The goal was to identify which of 13 crystals of space group P-62m has a density of 7.58 g/cm³ to within 0.40 g/cm³. For this purpose, the density was calculated with PET-OMat-S in UPET, one candidate after another. The table below gives the known mean atomic mass for every candidate.

| candidate | mean atomic mass (u) |
|---|---|
| Zr6Al2Co | 73.36 |
| Zr6MnTe2 | 95.28 |
| Ta4Nb2C3N3 | 82.31 |
| CeHgPd | 149.04 |
| LaInAu | 150.23 |
| VRuSi | 60.03 |
| LiMg2 | 18.52 |
| CrGaP | 50.90 |
| LiMgP | 20.74 |
| TaW2N3 | 98.44 |
| CrFePt2P2 | 93.32 |
| TaNb2N3 | 68.13 |
| Sc3Al3Ga2Ir | 60.83 |

Earlier results for crystals of space group P-62m link a higher mean atomic mass to a higher density in most cases, and this tendency served as a guide in choosing among them.

1. We began with Ta4Nb2C3N3, for which the calculation yields 12.09 g/cm³.
2. The value exceeds the target, and we therefore selected CrGaP, whose mean atomic mass of 50.90 u is lower. Its calculation gives 6.39 g/cm³.
3. A straight line through the last two results puts the target at a mean atomic mass of about 57.46 u. Of the candidates left, VRuSi comes nearest, with 60.03 u. It gives 7.29 g/cm³.

The crystal thus meets the target of 7.58 g/cm³ within the tolerance and is the one the search was aimed at.